### Selecting from crystals that contain sulfur a crystal with a wanted effective electron mass

Among 12 crystals that contain sulfur, we seek an effective electron mass of 1.11 mₑ, within 0.04 mₑ. Each trial is one rev-vdW-DF2 calculation in CP2K 2026.2. Before these calculations, the crystal structures were relaxed with r2SCAN. Start from band gap, known for each candidate from earlier calculations.

```
candidate,band gap (eV)
Zn6Cd6TeSe2S9 (P31m),0.844
BaHfS3 (Pnma),1.249
MgSO4 (Cmcm),5.730
TaCu3SeS3 (R3m),1.821
Ba4Zr3HfS12 (P-1),1.038
TaCu3S4 (P-43m),1.933
BaTiAg2S4 (I222),0.349
Zn6Cd6Te2SeS9 (P31m),0.563
GaInS3 (C2/m),0.550
Ba4ZrHf3S12 (P-1),1.162
BaZrS3 (Pnma),0.985
BaSnS2 (P2_1/c),1.702
```

Guide: in earlier results for crystals that contain sulfur, the effective electron mass is mostly larger where the band gap is larger. Candidate 1 is Ba4Zr3HfS12, which gives 0.28 mₑ. This is too low, so a crystal with a larger band gap comes next: TaCu3S4, with a band gap of 1.933 eV. It gives 1.21 mₑ. A linear estimate places the target at about 1.837 eV in band gap. Of the remaining crystals, TaCu3SeS3 (1.821 eV) is nearest. Result: 1.18 mₑ. The result is above the target, so we move to a smaller band gap and take BaSnS2, at 1.702 eV. Result: 0.73 mₑ. The results so far and the rule guiding the search place the band gap of the wanted crystal between 1.702 eV and 1.821 eV. No untried candidate lies in this range, so the search ends without a match. The closest result was that of TaCu3SeS3, at 1.18 mₑ.